Finding the biaxial strain in the (001) plane that gives ZrTi3O8 (P-4m2) a chosen volume per atom

Using LAMMPS 22 Jul 2025 with rigid-ion Morse, we search for the biaxial strain in the (001) plane at which ZrTi3O8 (P-4m2) reaches a volume per atom of 11.977 Å³, within 0.030 Å³. Calculations are available only at the following settings: -2.4, -1.2, 0, +1.2 and +2.4 %.

At 0 %, the first calculation gives 12.215 Å³.
The value so far is too high. Since stretching a crystal usually gives it more volume, the next setting should lie on the side this indicates, so we try −1.2 %. It gives 12.089 Å³.
Taking the last two runs and joining them with a straight line, we expect the target at roughly −2.3 %. The closest available setting, −2.4 %, gives 11.984 Å³.
With this, the target of 11.977 Å³ is met within the tolerance, and the search is complete.